# Finding a crystal with a set density among crystals of the Cu3Au type

Goal: find among 10 crystals of the Cu3Au type a crystal whose density is 5.09 g/cm³, within 0.50 g/cm³. Each candidate was calculated separately with PBE in the unnamed plane-wave code.

Each candidate's mean atomic mass was available before the search:

```
candidate  mean atomic mass (u)
BiTe3                     147.9
OsH3                       48.3
Ba3Lu                     146.7
KH3                        10.5
Rb3Sn                      93.8
Ca3Fe                      44.0
CdBr3                      88.0
Co3O                       48.2
BeTl3                     155.5
KIr3                      153.9
```

Earlier results had shown that, for crystals of the Cu3Au type, the mean atomic mass and density mostly rise together, a higher mean atomic mass going with a higher density. This informed the choice.

We started with Ca3Fe, which gave 2.36 g/cm³. The result fell short of the target, so we went to CdBr3, whose mean atomic mass of 88.0 u is higher. It gave 5.41 g/cm³. That matched the target of 5.09 g/cm³, and no further crystals were checked.